Starting from 12 crystals of space group Imm2, candidates were calculated one by one with PBEsol in VASP to find one with an estimated Vickers hardness of 6.64 GPa, within 0.10 GPa. The table below lists the formation energy of the candidates, taken from earlier calculations.

| candidate | formation energy (eV/atom) |
|---|---|
| AlGa4Sb5 | -0.116 |
| Ga2InAs2P | -0.285 |
| Ga2InP3 | -0.325 |
| Al5Sb4P | -0.174 |
| In3SbAs2 | -0.143 |
| Al2GaSb2P | -0.198 |
| Al3Ga2As3P2 | -0.423 |
| AlIn2As2N | -0.164 |
| GaIn2P3 | -0.258 |
| AlGaInSb3 | -0.082 |
| Ga2InN3 | -0.395 |
| In3As2P | -0.194 |

Candidates were chosen using a trend seen in earlier results for crystals of space group Imm2, where a higher formation energy mostly came with a lower estimated Vickers hardness.

1. The search began with GaIn2P3, whose estimated Vickers hardness came out as 5.68 GPa.
2. Since the value was too low, Ga2InP3 was calculated next, as its formation energy of -0.325 eV/atom was lower. The result was 6.74 GPa.

With this, the crystal matching 6.64 GPa had been found, after two runs.